Here the aim is to find, among 9 crystals that contain aluminium, one with a band gap of 0.459 eV, within 0.050 eV. The calculations use PBE in the unnamed plane-wave code and cover one candidate at a time. The table below lists the mean nearest-neighbour distance of each candidate. These values come from earlier calculations.

\begin{tabular}{lrr}
\hline
candidate & structure & mean nearest-neighbour distance (Å) \\
\hline
Al2GaIn3P6 & P1 & 2.4267 \\
AlIn7As2P6 & C2 & 2.5364 \\
ScAlIn2N4 & Fmmm & 2.1885 \\
MgZn5Al3GaO12 & Cm & 1.9459 \\
Al3Ni2 & P-3m1 & 2.4457 \\
Al4NiAg3 & R-3m & 2.7447 \\
AlGa2InSb3As & Cm & 2.6267 \\
YAlIn2N4 & Cmmm & 2.2169 \\
AlInBiP & P3m1 & 2.6152 \\
\hline
\end{tabular}

Earlier results for crystals that contain aluminium show that those with a larger mean nearest-neighbour distance mostly have a smaller band gap. This guides the choice. The first calculation is for AlInBiP. Its band gap is 0.000 eV. This lies below the target. A crystal with a smaller mean nearest-neighbour distance is tried next: Al2GaIn3P6, at 2.4267 Å. The result is 1.297 eV. A straight line through the last two results puts the target at a mean nearest-neighbour distance of about 2.5485 Å. Of the candidates left, AlIn7As2P6 comes nearest, at 2.5364 Å. It gives 0.449 eV. The value is close enough to 0.459 eV. This crystal is therefore the answer.